# Selecting from crystals of the CsCl type by density

Of 13 crystals of the CsCl type, which reaches a density of 4.127 g/cm³ (tolerance 0.400 g/cm³)? Each candidate is calculated in turn with PBE in VASP. Each candidate's mean atomic mass is already available:

```
candidate	mean atomic mass (u)
GdCu	110.4
NaIn	68.9
TmAu	182.9
RbCl	60.5
ErZn	116.3
IrSi	110.2
InSi	71.5
AlCo	43.0
LiMg	15.6
LaBi	173.9
CdPd	109.4
CoMo	77.4
MgNi	41.5
```

Earlier results for crystals of the CsCl type show that a higher mean atomic mass mostly goes with a higher density. This guides the choice of the next candidate.

Starting with ErZn, the density comes out as 8.400 g/cm³. The result is too high. The next candidate is RbCl, with a lower mean atomic mass of 60.5 u. It gives 3.137 g/cm³. From a linear estimate the target lies at a mean atomic mass of about 71.0 u. InSi, with 71.5 u, comes nearest of those left and gives 5.567 g/cm³. A linear estimate through the last two points gives a mean atomic mass of about 65.0 u. Candidate NaIn (68.9 u) is nearest and gives 4.189 g/cm³. The target was 4.127 g/cm³, and this crystal meets it. Search stopped after four runs.